# Setting the uniaxial stress of SiGe (P-6m2) through the strain along [11-20] under uniaxial stress

For SiGe (P-6m2), the strain along [11-20] under uniaxial stress is sought at which the uniaxial stress equals 1.2 GPa within a tolerance of 0.2 GPa. The calculations use PBE in GPAW. At settings other than -1.6, -0.8, +0.8 and +1.6 %, no runs could be done.

At +1.6 %, the first calculation yields 2.0 GPa. It is known that more stretching needs more tensile stress. With the current value too high, the search therefore moves to -0.8 %, where the result is -1.2 GPa.

Drawing a straight line through the two most recent results gives an estimate of about +1.00 %. At the nearest available setting, +0.8 %, the value is 1.1 GPa. This result is close enough to the target of 1.2 GPa, so the search stops here, after three runs in total.